Using mBEEF in VASP 6.6.1, I calculate the band gap of one candidate at a time until one of 10 crystals of three elements reaches 2.77 eV, within 0.10 eV.

The table shows the formation energy of the candidates, taken from earlier calculations.

| candidate | formation energy (eV/atom) |
|---|---|
| TaAl2W5 (P-4m2) | -0.1353 |
| LiGaSe2 (I-42d) | -1.0183 |
| Ba2MgS3 (P-3m1) | -1.9983 |
| NbRuMo2 (F-43m) | -0.0576 |
| ZnBeS2 (I-42d) | -1.0278 |
| HfNb5B4 (P4/m) | -0.5946 |
| NbVMo2 (P4/mmm) | -0.1086 |
| HfTi5Sn4 (P4/m) | -0.3186 |
| Sn2PbTe3 (P-3m1) | -0.2916 |
| KNbO3 (R3m) | -2.7961 |

Earlier results for crystals of three elements show that those with a higher formation energy mostly have a smaller band gap. I use this to guide my choice.

I begin the search with HfNb5B4 and obtain a band gap of 0.00 eV. The result lies below the target. Next I take Ba2MgS3, with a lower formation energy of -1.9983 eV/atom, and obtain 2.79 eV. With this crystal I have found the one with 2.77 eV, after two runs in all.